Goal: find a crystal among 14 crystals that contain potassium with an elastic constant C33 of 54 GPa ± 10 GPa. Each candidate gets its own PBE run in the unnamed code. Here is the formation energy for each candidate, taken from earlier calculations.

\begin{tabular}{lr}
\hline
candidate & formation energy (eV/atom) \\
\hline
KSbO3 (R-3) & -1.584 \\
K2IrMoO6 (P4/mmm) & -1.511 \\
KGaF4 (I-4m2) & -2.665 \\
K2TaSbO6 (P4/mmm) & -2.056 \\
KBiO2 (R-3m) & -1.275 \\
RbKCd2O3 (R-3m) & -0.777 \\
KLaSn2O6 (P4/mmm) & -2.081 \\
K4TaSbO6 (P3) & -1.852 \\
KScNb2O6 (P4/mmm) & -2.448 \\
KBiS2 (R-3m) & -0.814 \\
K2TaVO6 (P4/mmm) & -2.346 \\
KLaHf2O6 (P4/mmm) & -3.222 \\
KBa4Bi3O (I4/mcm) & -1.266 \\
KLaNb2O6 (P4/mmm) & -2.728 \\
\hline
\end{tabular}

For crystals that contain potassium, previous results show the elastic constant C33 is mostly lower where the formation energy is higher. We use this to pick the next candidate.

The first run is for RbKCd2O3: 19 GPa. The result is below the target, so the next candidate should have a lower formation energy. KBiS2 has -0.814 eV/atom and comes out at 60 GPa. This result fits, so this crystal is the answer and the search ends.